### The electronic permittivity of crystals of four elements: a targeted search

Among 12 crystals of four elements, we seek one whose electronic permittivity equals 6.1 within 0.1. The electronic permittivity is computed with LDA in VASP 6.6.1, for a single candidate per run.

For each candidate, the band gap is known from previous calculations, as listed here.

| candidate | band gap (eV) |
|---|---|
| MgHf2ZnO6 (R3) | 4.576 |
| BaAgTeF (P4/nmm) | 1.591 |
| SrCaHf2O6 (Imm2) | 4.054 |
| CaCdSi2O6 (C2/c) | 3.600 |
| Ba2ZrTiO6 (P4mm) | 1.797 |
| Sr2ZrPdO6 (Fm-3m) | 1.479 |
| ZrHf2TiO8 (P-42m) | 3.380 |
| La2AlGaO6 (R-3) | 4.229 |
| Cs4WTeO6 (P3) | 2.133 |
| La2YAlO6 (R-3) | 4.318 |
| MgZnGe2O6 (R3) | 3.183 |
| TaNbB2O8 (I-4m2) | 3.079 |

Among crystals of four elements, a larger band gap mostly goes with a lower electronic permittivity, as earlier results show. We use this to choose which candidate to calculate.

We start with La2YAlO6 and obtain an electronic permittivity of 4.8. We are below the target and go to a smaller band gap: the calculation for MgZnGe2O6, with a band gap of 3.183 eV, yields 3.9. Contrary to the rule of thumb, MgZnGe2O6 took us further from the target. The band gap evidently does not decide everything, and the search goes on. Since we are below the target, we move to a smaller band gap. Sr2ZrPdO6, at 1.479 eV, gives 6.1. This crystal is therefore the one we were looking for, and the search ends after three runs.